### Finding the biaxial strain in the (001) plane at which CdO (rock salt) reaches a target strain normal to the plane

We look for the biaxial strain in the (001) plane that brings the strain normal to the plane of CdO (rock salt) to −0.93 % (tolerance 0.20 %), calculating with revTPSS in VASP 6.6.1. Keep in mind that runs are restricted to -2, -1, +1 and +2 %.

A first run at −2 % comes out at 1.97 %. The value so far is too high. Since a crystal that is stretched in a plane usually gets thinner across it, the next setting to try is +1 %. It gives −0.90 %. Close enough to the target of −0.93 %. The search ends after two runs.